I wanted to know at which pressure the lattice parameter a of InCd2Ag4Pd (R-3m) would come to 4.6593 Å, within 0.0040 Å. This was worked out with PBE calculations in SIESTA 5.4.2. Runs were possible only at the settings 0, 1.5, 3, 4.5 and 6 GPa, so the calculations were limited to these values.

The first run, at 6 GPa, gave 4.6391 Å.

At this point the value was too low. From physics, pressure usually shortens the lattice parameters. Following this, 4.5 GPa was run next and gave 4.6593 Å. This met the target of 4.6593 Å within the tolerance, so the search was complete.